## Search of crystals that contain chromium for a given Debye temperature

Among 12 crystals that contain chromium, one with a Debye temperature of 449.67 K, within 10.00 K, is sought. Candidates are calculated one at a time with MACE-MPA-0 in MACE. The table gives the mean atomic mass, already known, for every candidate.

<table>
<tr><th>candidate</th><th>structure</th><th>mean atomic mass (u)</th></tr>
<tr><td>Hf3CrN4</td><td>Pm-3m</td><td>80</td></tr>
<tr><td>HfTiCrN3</td><td>I4mm</td><td>53</td></tr>
<tr><td>ZrTiCr2N4</td><td>Pmm2</td><td>37</td></tr>
<tr><td>LiCrAsBr</td><td>P3m1</td><td>53</td></tr>
<tr><td>CrB2</td><td>P6_3/mmc</td><td>25</td></tr>
<tr><td>ZrCrN2</td><td>P4/mmm</td><td>43</td></tr>
<tr><td>CrCu2O4</td><td>Imma</td><td>35</td></tr>
<tr><td>TiCrAlC</td><td>P-6m2</td><td>35</td></tr>
<tr><td>CrH2</td><td>fluorite</td><td>18</td></tr>
<tr><td>TaCr4CN4</td><td>P3m1</td><td>46</td></tr>
<tr><td>CrNiPdPt</td><td>P2/m</td><td>103</td></tr>
<tr><td>NbCrN2</td><td>P3m1</td><td>43</td></tr>
</table>

For crystals that contain chromium, earlier results link a higher mean atomic mass mostly to a lower Debye temperature. The search uses this to choose candidates.

Starting with TiCrAlC gives 673.22 K. This is too high, so a crystal with a higher mean atomic mass comes next: HfTiCrN3, with 53 u. It gives 517.06 K. Too high, hence a higher mean atomic mass. Hf3CrN4, at 80 u, gives 445.32 K. With the result inside the tolerance of the target, this crystal is the one sought. The search took three runs.